**A crystal with a given density among crystals that contain tantalum**

We look among 11 crystals that contain tantalum for a density of 7.08 g/cm³ within 0.30 g/cm³, calculating one candidate after another with PBEsol in VASP 6.6.1. The mean atomic mass, already known, is listed for each candidate:

```
candidate,structure,mean atomic mass (u)
Ti2Ta2Si3Ge,Pmmm,76.8
Ta3NbO10,P1,56.8
KTaO3,Pnma,53.6
TaNb2V3N6,P31m,50.3
TaNbW2,Pm,160.4
Sr4Ti2TaNbO12,I4/mmm,45.6
Ta5C6,P6_3/mcm,88.8
CaTaSbO6,F-43m,48.8
TiTa2Nb3N6,Cm,64.4
TaNbCoO6,Cm,47.6
TaV3P4,Cm,57.2
```

The choice is guided by earlier results for crystals that contain tantalum: a higher mean atomic mass mostly means a higher density. First: Ti2Ta2Si3Ge, giving 8.44 g/cm³. Too high, hence TiTa2Nb3N6, with mean atomic mass 64.4 u, which is lower. It gives 10.34 g/cm³. TiTa2Nb3N6 moves away from the target, so mean atomic mass is not the only factor. Continuing. To come down, the search turns to a lower mean atomic mass: Sr4Ti2TaNbO12 (mean atomic mass 45.6 u) yields 6.08 g/cm³. The last two results, joined by a straight line, point to a mean atomic mass near 50.0 u. TaNb2V3N6, at 50.3 u, comes nearest and gives 7.19 g/cm³. The result meets 7.08 g/cm³ within the tolerance, and this crystal is the one looked for.